Target: band gap of 2.205 eV (tolerance 0.100 eV). Candidates: 10 crystals of space group F-43m. Method: r2SCAN, GPAW 26.7.0, one candidate per run. The calculations use structures previously relaxed with PBEsol. The candidates and their known mean atomic mass:

```
candidate   mean atomic mass (u)
AlCoNiRu                      61
AlCoCuIr                      85
Al4FeHgSe8                    71
Ga2AsP                        61
CsRbPtI6                     131
NbV4Mo                        65
KCaHfNbO6                     45
KBaZrNbO6                     46
AlNiRhRu                      72
NaSrHfBiO6                    59
```

The choice of the next candidate follows a trend seen in earlier results for crystals of space group F-43m: a higher mean atomic mass mostly comes with a smaller band gap.

1. The first candidate is AlCoNiRu. Its band gap is 0.000 eV.
2. Since the value is below the target, KCaHfNbO6 is chosen for its lower mean atomic mass (45 u). Result: 2.999 eV.
3. Fitting a straight line to the last two points gives a mean atomic mass of about 49 u. KBaZrNbO6, at 46 u, is the nearest match left. It yields 2.806 eV.
4. This is too high, so a crystal with a higher mean atomic mass is next: NaSrHfBiO6, with 59 u. It gives 2.269 eV.

The result matches 2.205 eV, so this crystal is the one sought. The search ends after four runs.